Which strain along [1-100] under uniaxial stress brings the volume per atom of YGaFe3Bi (P-6m2) to 17.34 Å³ within 0.02 Å³? Runs with PBEsol in GPAW 26.7.0 answer this. The available settings are -1.5, 0, +1.5 and +3 %. No other settings can be run.

We start at 0 %. The result is 17.07 Å³. Because stretching a crystal usually gives it more volume, a result that is too low calls for a move toward +1.5 %. That run gives 17.20 Å³. From the last two runs, a straight line hits the target at roughly +3.1 %. At +3 %, the closest setting, the result is 17.34 Å³. The result meets the tolerance. We stop here.